We search 12 films with (100) faces for a net spin moment per atom of 0.47 μB within 0.06 μB, computing one candidate at a time with PBE in GPAW. The following table shows, for each candidate, the density of states near the Fermi level that earlier calculations report.

<table>
<tr><th>candidate</th><th>crystal structure</th><th>film</th><th>DOS within 0.2 eV of the Fermi level (states/eV per atom)</th></tr>
<tr><td>CaMnSi(100)</td><td>P4/nmm</td><td>9.8 Å</td><td>0.77</td></tr>
<tr><td>FeCo(100)</td><td>C2/m</td><td>4.2 Å</td><td>1.59</td></tr>
<tr><td>PtRuO4(100)</td><td>Cmmm</td><td>9.7 Å</td><td>0.59</td></tr>
<tr><td>Co3NiCu2(100)</td><td>C2/m</td><td>6.2 Å</td><td>1.28</td></tr>
<tr><td>Ti5Al9Ag6(100)</td><td>–</td><td>10 Å, Ag at the surface</td><td>0.75</td></tr>
<tr><td>Co4Ir(100)</td><td>C2/m</td><td>3.6 Å</td><td>1.55</td></tr>
<tr><td>YMnAs2(100)</td><td>P4/nmm</td><td>7.7 Å</td><td>0.58</td></tr>
<tr><td>Al2CoNi(100)</td><td>I4/mmm</td><td>8.1 Å</td><td>0.59</td></tr>
<tr><td>CrMoO4(100)</td><td>Cmmm</td><td>13.0 Å</td><td>0.42</td></tr>
<tr><td>TiVO4(100)</td><td>P-42_1m</td><td>4.6 Å</td><td>0.35</td></tr>
<tr><td>Co3Ag(100)</td><td>I4/mmm</td><td>7.4 Å</td><td>1.12</td></tr>
<tr><td>MnFeGe4(100)</td><td>I422</td><td>8.9 Å</td><td>0.71</td></tr>
</table>

Earlier results for films with (100) faces show that a higher density of states near the Fermi level mostly goes with a larger net spin moment per atom. We use this to choose the next candidate.

For YMnAs2(100), the first candidate, you obtain 0.55 μB.

Too high, so you choose CrMoO4(100), whose density of states near the Fermi level is lower at 0.42 states/eV per atom. The calculation gives 0.46 μB.

The value is close enough to 0.47 μB, so this crystal is the answer.